Which share of P replaced by As gives Au2P3 (C2/m) a lattice parameter a of 5.8508 Å, to within 0.0008 Å? Runs with PET-MAD-S 1.6+D3(BJ) in UPET settle the question. Only the settings 0, 5.56, 8.33 and 16.67 % are available for runs.

The first run, at 16.67 %, gives 5.8665 Å. The first value is too high, and the setting behind it already lies at the edge of the range. The remaining candidates all lie on one side, and 5.56 % comes next. It yields 5.8583 Å.

The result approaches the target without reaching it, so 0 % comes next and gives 5.8508 Å. The value is within the tolerance, and the search ends after three runs.

Here are all the runs so far, listed in the order in which they were done.

```
share replaced (%)	a (Å)
16.67	5.8665
5.56	5.8583
0	5.8508
```